### Volume per atom of SnGeSiC (P3m1) as a function of biaxial strain in the (0001) plane

This record follows a search for the biaxial strain in the (0001) plane that brings the volume per atom of SnGeSiC (P3m1) to 18.22 Å³, within 0.03 Å³. All runs used MACE-MPA-0 in MACE. Keep in mind that runs exist for -3, -2, -1 and 0 % only.

The first run, at 0 %, gives 18.70 Å³. The value so far is too high. Since stretching a crystal usually gives it more volume, the next run moves to −1 %, which gives 18.46 Å³. A straight line through the two latest points meets the target at roughly −2.0 %, so the next run is at the nearest available setting, −2 %. It yields 18.23 Å³. That is close enough to the target of 18.22 Å³, and the search ends after three runs.